# Target volume per atom of BP (zinc blende): determination of the required biaxial strain in the (110) plane

At which biaxial strain in the (110) plane does the volume per atom of BP (zinc blende) come to 11.54 Å³, within 0.02 Å³? This is answered by PBEsol calculations carried out in Quantum ESPRESSO 7.5. The settings available for runs are limited to -0.75, 0, +0.75 and +1.5 %.

Starting at +0.75 %, the result is 11.70 Å³. It is known that stretching a crystal usually gives it more volume. With the current value too high, -0.75 % was therefore chosen next, and 11.40 Å³ was obtained. The linear estimate based on the last two runs is -0.05 %. Taking the nearest available setting, 0 %, yields 11.55 Å³. Since the target is reached within the tolerance, the search is complete.